The search covers 13 crystals that contain barium. The target is an elastic constant C12 of 154.4 GPa with a tolerance of 4.0 GPa, and each candidate is calculated singly with MACE-MPA-0+D3(BJ) in MACE 0.3.16.

Previous calculations have determined the volume per atom of all candidates. The table gives these results.

\begin{tabular}{lr}
\hline
candidate & volume per atom (Å³) \\
\hline
Ba2ZrPbO6 (P4/mmm) & 15.6 \\
BaSiN2 (P3m1) & 16.5 \\
BaTiO3 (cubic perovskite) & 12.9 \\
BaSrHf2O6 (Fm-3m) & 14.3 \\
BaZrAl2O6 (P4/mmm) & 10.6 \\
BaO (rock salt) & 21.3 \\
BaYbPCl (R3m) & 29.4 \\
Ba2TiPbO6 (Fm-3m) & 14.3 \\
Ba2Ca2BiPS (I4mm) & 32.6 \\
Ba2YTaO6 (P4/mmm) & 15.4 \\
Ba2YBiO6 (P4/mmm) & 16.2 \\
BaS (rock salt) & 32.8 \\
BaZr2PbO6 (Fm-3m) & 14.9 \\
\hline
\end{tabular}

Earlier work on crystals that contain barium links the volume per atom to the elastic constant C12 inversely. Where the volume per atom is larger, the elastic constant C12 mostly falls. This guides the selection. The search starts with BaZr2PbO6, which gives 89.8 GPa. The target lies above this value. The next crystal should have a smaller volume per atom, and BaZrAl2O6, at 10.6 Å³, is chosen. Its result is 154.7 GPa. This is the crystal that was looked for. No further candidate needs to be examined.